CsBr (rock salt): the pressure that gives a wanted electronic permittivity

Using ABINIT 10.8.3 and PBEsol, we sought the pressure at which the electronic permittivity of CsBr (rock salt) comes to 2.771, with a tolerance of 0.010. No setting other than 0, 1, 2 and 3 GPa can be run.

The run at 0 GPa comes first and gives 2.657. Since the first run was already at an end of the range and came out too low, all remaining settings lie on one side. 2 GPa is next and gives 2.857. A linear estimate from the last two runs puts the target at about 1.1 GPa, so we run the closest setting, 1 GPa, and get 2.768. The target, 2.771, is met within tolerance, and the search ends.